**Tuning the in-plane stress of Cu3AsS4 (Pmn2_1) through the biaxial strain in the (001) plane**

We searched for the biaxial strain in the (001) plane that gave Cu3AsS4 (Pmn2_1) an in-plane stress of 1.5 GPa, within 0.3 GPa. The calculations used r2SCAN in VASP. We could run the calculations at -1.6, -0.8, +0.8 and +1.6 % and at no other settings.

At −0.8 %, the first run gave −1.4 GPa. The current value was too low. The next step followed from the fact that more stretching needs more tensile stress. We chose +1.6 %. It gave 2.5 GPa. Fitting a straight line to the last two points gave about +0.98 %. At +0.8 %, the nearest available setting, the value was 1.3 GPa. The result was close enough to the target of 1.5 GPa. The search ended after three runs.